Which of 10 sheets that contain tungsten has an energy above the bulk of 0.413 J/m², within 0.003 J/m²? The energy above the bulk is calculated with CHGNet 0.3.0+D3(BJ) in the chgnet package for one candidate at a time. For each candidate the mean nearest-neighbour distance is already known from earlier work of this kind and appears in the table that follows.

| candidate | form | mean nearest-neighbour distance (Å) |
|---|---|---|
| WMo2S6 | 2 layers | 2.4056 |
| W2TeS3 | single layer | 2.4532 |
| WSe2 | 4 layers | 2.5402 |
| WMoSe4 | 4 layers | 2.5335 |
| WSeS | 3 layers | 2.4550 |
| ZnWO4 | single layer | 1.8826 |
| WTeSe | 3 layers | 2.6153 |
| W2Se3S | single layer | 2.4766 |
| WMoS4 | single layer | 2.4090 |
| W2SeS3 | 2 layers | 2.4292 |

For sheets that contain tungsten, previous results indicate that the energy above the bulk is mostly higher where the mean nearest-neighbour distance is larger. The search uses this to select candidates. First, WSe2 is calculated. Its energy above the bulk comes out as 0.539 J/m². This is too high, so a crystal with a smaller mean nearest-neighbour distance comes next: ZnWO4, with a mean nearest-neighbour distance of 1.8826 Å. It gives 0.414 J/m². The result agrees with 0.413 J/m² within the tolerance, which identifies this crystal as the one sought.